Finding the biaxial strain in the (0001) plane at which W2Mo (CdI2 type) reaches a given maximum zone-centre phonon frequency without LO shift

Aim: find the biaxial strain in the (0001) plane at which W2Mo (CdI2 type) has a maximum zone-centre phonon frequency without LO shift of 205.5 cm⁻¹ (tolerance 2.0 cm⁻¹). Method: PBEsol, run in VASP. Possible settings for the runs: -1.5, 0, +1.5 and +3 % only.

At 0 % the result is 231.5 cm⁻¹.

Too high so far, and one run does not show which way to move. Second run at +1.5 %: 218.5 cm⁻¹.

The last two runs, joined by a straight line, meet the target at roughly +3.0 %. Using +3 %, the nearest available, gives 205.1 cm⁻¹.

This is close enough to 205.5 cm⁻¹, so the search ends here, after three runs.